Among 15 copper-doped crystals that contain silicon, we look for one whose substitution energy is 2.028 eV, give or take 0.100 eV, using PBEsol in VASP 6.6.1 to calculate one candidate after another. The following table lists the distance to the site's neighbours of the candidates, known from earlier calculations.

| candidate | crystal structure | defect | mean distance to neighbours (Å) |
|---|---|---|---|
| Co3IrSi3Ge | R3 | Cu-doped, cell of 32 atoms | 2.572 |
| Ru2SiGe | P4/mmm | Cu-doped, cell of 32 atoms | 2.614 |
| CoIrSi4 | P4/mmm | Cu-doped, cell of 24 atoms | 2.431 |
| ZnSiO3 | R32 | Cu-doped, cell of 40 atoms | 1.965 |
| CaNi2Si | P6_3/mmc | Cu-doped, cell of 32 atoms | 2.397 |
| Co4Si3Ge | R3 | Cu-doped, cell of 32 atoms | 2.567 |
| CoNi3Si8 | Cmmm | Cu-doped, cell of 24 atoms | 2.385 |
| Nb4NiSi | P4/mcc | Cu-doped, cell of 24 atoms | 2.591 |
| MgSiN2 | Pna2_1 | Cu-doped, cell of 32 atoms | 2.067 |
| Pd2Si | antifluorite | Cu-doped, cell of 24 atoms | 2.441 |
| V6GaSi | Pm-3 | Cu-doped, cell of 32 atoms | 2.621 |
| Zr4Co7Si6 | Im-3m | Cu-doped, cell of 34 atoms | 2.566 |
| TiPd2WSi4 | P4/mmm | Cu-doped, cell of 32 atoms | 2.791 |
| CaMgSi2O6 | C2/c | Cu-doped, cell of 40 atoms | 2.094 |
| ZnCdSiGeO6 | R3 | Cu-doped, cell of 40 atoms | 2.208 |

Earlier results for copper-doped crystals that contain silicon show that those with a larger distance to the site's neighbours mostly have a lower substitution energy. This guides the choice of the next candidate. Calculated first, Cu-doped Nb4NiSi yields a substitution energy of 0.814 eV. The result is too low. Aiming higher, we pick a candidate with a smaller distance to the site's neighbours, namely Cu-doped CoNi3Si8 with 2.385 Å, and obtain 1.985 eV. This is the crystal the search was looking for, found after two runs.